At which share of Li replaced by Na does the density of Li2S (antifluorite) reach 1.873 g/cm³, within 0.005 g/cm³? This is answered by calculations with PBEsol in VASP. Within this protocol, a run can be made at each of 0, 25, 50, 87.5 and 100 %, and at no setting outside this list.

A first calculation at 100 % returns 1.882 g/cm³. The value obtained at the extreme setting used first is too high. This leaves only the settings on one side to be examined, beginning with 87.5 %, for which the calculation gives 1.859 g/cm³. Settings 87.5 % and 100 % are adjacent, and their results enclose the target of 1.873 g/cm³. Both miss it by more than the tolerance. The best available choice is 100 %, which gives 1.882 g/cm³. A straight line between the two points crosses the target near 95 %.